Searching crystals of space group R-3m for a crystal with the transverse speed of sound I need

The search covers 13 crystals of space group R-3m, looking for a transverse speed of sound of 3.231 km/s within 0.100 km/s, and each candidate is calculated individually with PET-OMAD-S in UPET. Each candidate comes with a known mean atomic mass, listed here.

```
candidate  mean atomic mass (u)
Zr3Ge3N8                  43.12
RbLaSe2                   95.58
Hf2AlC                    98.99
CsYS2                     71.48
ZrHf2TaN4                 85.65
CdGeN2                    53.26
KLaS2                     60.53
LuTlS2                   110.87
CoPdO2                    49.34
Hf2SiC                    99.27
ZrTi2B6                   27.98
As                        74.92
Cd4TeS3                   84.18
```

Since earlier results for crystals of space group R-3m show that a higher mean atomic mass mostly comes with a lower transverse speed of sound, that relation is used to decide which candidate to try.

For the first candidate, LuTlS2, the calculated transverse speed of sound is 1.538 km/s.

Being too low, this calls for a candidate with a mean atomic mass that is lower. As, at 74.92 u, gives 2.456 km/s.

Following a linear estimate based on the last two results, a mean atomic mass near 44.57 u should hit the target. Among the candidates left, Zr3Ge3N8 (43.12 u) is nearest and gives 4.290 km/s.

Drawing a straight line through the two most recent results suggests a mean atomic mass near 61.48 u, so the next candidate is KLaS2, with 60.53 u, which yields 2.333 km/s.

A linear estimate from the last two results points to a mean atomic mass of roughly 52.54 u. The nearest remaining crystal is CdGeN2 (53.26 u), and its result is 2.998 km/s.

A straight line through the last two results puts the target at a mean atomic mass of about 50.71 u. Of the remaining candidates, CoPdO2 comes closest at 49.34 u, and it gives 3.256 km/s.

That matches the target of 3.231 km/s, and the search ends after six runs.